### Matching a target band gap within crystals of space group Cm

Among 12 crystals of space group Cm we look for a crystal whose band gap is 1.276 eV to within 0.200 eV. Each candidate is calculated separately with LAK, using VASP 6.6.1. The structures used here come from an earlier relaxation with PBEsol.

The mean atomic mass of each candidate is already known and listed below.

| candidate | mean atomic mass (u) |
|---|---|
| SrHfTa2O8 | 63.0 |
| Sc2TiSiO7 | 25.3 |
| Cs4P3Cl3 | 73.1 |
| TaNbAl4Ni2 | 62.4 |
| BiSbTe2S | 123.6 |
| TaNbAl2O8 | 38.0 |
| Al2In6SbAsP6 | 70.3 |
| Nb3AlC2N2 | 44.7 |
| Mg4ZnCdO6 | 30.9 |
| Zn3AlGa2In3O12 | 42.8 |
| Cs2IBrO6 | 56.9 |
| NbAsP | 66.3 |

For crystals of space group Cm, earlier results suggest that a higher mean atomic mass usually comes with a smaller band gap, so the choice follows that trend.

The search begins with Zn3AlGa2In3O12, and the result is 2.182 eV. The result is above the target. The next candidate should have a higher mean atomic mass, and Cs2IBrO6 (mean atomic mass 56.9 u) gives 3.598 eV. The result for Cs2IBrO6 does not follow the rule of thumb, since it is further from the target. The mean atomic mass is only part of the picture, and the search goes on. A candidate with a higher mean atomic mass should bring the value down. The next one is Cs4P3Cl3, whose mean atomic mass is 73.1 u, and it gives 0.795 eV. Linear estimate from the last two results: the target should lie at a mean atomic mass near 70.3 u. The closest remaining candidate is Al2In6SbAsP6, with 70.3 u. Its result is 1.412 eV. The search ends here after four runs: this crystal meets the target.